### Finding the right pressure for a chosen elastic constant C13 in Ga2CdS4 (I-4)

At what pressure does the elastic constant C13 of Ga2CdS4 (I-4) reach 41.78 GPa, to within 1.00 GPa? Calculations with PBEsol in VASP answer the question. The choice is limited, as the calculations can be carried out only at 0, 1.5, 3 and 6 GPa.

A first calculation at 0 GPa comes out at 34.66 GPa. The search began at an extreme setting, and the result came out too low. That leaves settings on one side only. Trying 1.5 GPa next gives 41.55 GPa. The result is within the tolerance, so the search finishes after two runs.